Which of 10 crystals that contain niobium has a maximum atomic spin moment of 0.7 μB, within 0.1 μB, is determined with LDA in VASP 6.6.1, the maximum atomic spin moment being calculated for one candidate at a time. Prior to these calculations, the structures had been relaxed with PBEsol. Earlier calculations give the following values of the density of states near the Fermi level for the candidates.

| candidate | structure | DOS within 0.2 eV of the Fermi level (states/eV per atom) |
|---|---|---|
| TiNbO4 | I-4m2 | 0.69 |
| TiNbO4 | R-3m | 0.71 |
| TiNbO4 | P4/mmm | 0.70 |
| NbCrS4 | Cmmm | 0.58 |
| NbCrN2 | R-3m | 0.54 |
| NbMnSi2 | P2_1 | 0.77 |
| NbCoCu | Imma | 1.32 |
| YNbFe4 | F-43m | 1.20 |
| TiNbCo4 | F-43m | 1.52 |
| NbMnSi2 | Pmn2_1 | 0.65 |

Earlier results for crystals that contain niobium show that a higher density of states near the Fermi level mostly goes with a smaller maximum atomic spin moment. This is used to guide the choice.

1. A maximum atomic spin moment of 0.0 μB is obtained for the first candidate, NbCoCu.
2. The value lies below the target. The next candidate, NbMnSi2 (P2_1), has a lower density of states near the Fermi level (0.77 states/eV per atom) and yields 0.7 μB.

The target value of 0.7 μB is reached with this crystal, after two runs in total.